Among 9 crystals of space group Cmcm, the aim is one with a density of 12.35 g/cm³, within 0.30 g/cm³. Candidates are calculated one after another with MS-B86bl in VASP. The mean atomic mass of each candidate is already known and is listed below.

\begin{tabular}{lr}
\hline
candidate & mean atomic mass (u) \\
\hline
NbB & 51.9 \\
NiB & 34.8 \\
TiB & 29.3 \\
HfGe & 125.6 \\
NiC & 35.4 \\
TaGe & 126.8 \\
YGe & 80.8 \\
HfB & 94.7 \\
TiGe & 60.2 \\
\hline
\end{tabular}

Among crystals of space group Cmcm, a higher mean atomic mass has mostly gone with a higher density in earlier results. That guided the choice here.

The search begins with NiC, whose density is 7.19 g/cm³. Since the value is too low, the next choice is HfB, whose mean atomic mass is higher at 94.7 u. The result is 12.23 g/cm³. This is the crystal in question. The search is finished after two runs.